Log: volume per atom of Zr3HfO8 (Amm2) as a function of strain along [001] under uniaxial stress

I am searching for the strain along [001] under uniaxial stress that brings the volume per atom of Zr3HfO8 (Amm2) to 11.05 Å³, within 0.02 Å³. Each run is a PBE calculation in VASP. For this, I am restricted to runs at -4.5, -3, -1.5 and 0 %.

I started at 0 % and got 11.47 Å³.

So far the result is too high. I know that stretching a crystal usually gives it more volume, so the next setting to try was -1.5 %. It gave 11.33 Å³.

A straight line through the last two runs reaches the target at about -4.5 %. The nearest setting available is -4.5 %, which gives 11.06 Å³.

Good enough: the result is within tolerance, and I made three runs in total.